# Searching crystals of three elements for a target maximum zone-centre phonon frequency without LO shift

For 12 crystals of three elements, HSE06 calculations in the unnamed plane-wave code determine the maximum zone-centre phonon frequency without LO shift one crystal at a time until one matches 395.77 cm⁻¹ within 20.00 cm⁻¹.

Earlier calculations supply these values of the volume per atom for the candidates:

\begin{tabular}{lr}
\hline
candidate & volume per atom (Å³) \\
\hline
TiV2N (P4/nmm) & 11.427 \\
GaNi4Ge3 (Im-3m) & 12.305 \\
Al4CoNi3 (P4/mmm) & 11.842 \\
AlAgS2 (P3m1) & 18.389 \\
LuGaO3 (R-3c) & 10.757 \\
AuPdSn4 (P4/mmm) & 23.934 \\
NaAlTe2 (I-42d) & 34.031 \\
Ti3TaGe2 (I4mm) & 16.042 \\
Mg2Sc6N (Fm-3m) & 21.188 \\
Sc4GaN5 (R-3m) & 10.899 \\
Ta2CuRu (Cmmm) & 15.310 \\
NaNbO3 (P4mm) & 12.377 \\
\hline
\end{tabular}

Earlier results for crystals of three elements show that those with a larger volume per atom mostly have a lower maximum zone-centre phonon frequency without LO shift. This guides the choice among the candidates.

1. TiV2N comes first and gives a maximum zone-centre phonon frequency without LO shift of 644.01 cm⁻¹.
2. Since the value is too high, we move to a larger volume per atom and calculate Mg2Sc6N (21.188 Å³), which yields 398.52 cm⁻¹.

That matches the target of 395.77 cm⁻¹ within the tolerance, and the search ends after two runs.